### A hunt through crystals of space group R3m for a given effective electron mass

This search runs through 8 crystals of space group R3m, one PBE calculation in CP2K at a time, until an effective electron mass of 0.345 mₑ, within 0.020 mₑ, turns up.

Earlier calculations already give the band gap of each candidate, listed below.

| candidate | band gap (eV) |
|---|---|
| KNbS3 | 0.496 |
| YSc2GaN4 | 0.563 |
| ScAgO2 | 1.796 |
| ScAgSe2 | 0.883 |
| Cd5Te4Se | 0.333 |
| BaMgTi2O6 | 2.592 |
| ScAgS2 | 1.246 |
| ZrTiGe2O6 | 2.441 |

For crystals of space group R3m, earlier results link the two properties: where the band gap is larger, the effective electron mass is mostly larger too. That pattern steers the search.

1. We begin with Cd5Te4Se, which gives 0.046 mₑ.
2. That is too low, so we pick a crystal with a larger band gap: ScAgSe2, with 0.883 eV. It gives 0.683 mₑ.
3. On a straight line, the target sits at a band gap around 0.591 eV. We pick YSc2GaN4, whose band gap of 0.563 eV comes closest, and obtain 0.336 mₑ.

The result meets the target of 0.345 mₑ, so this crystal is the answer.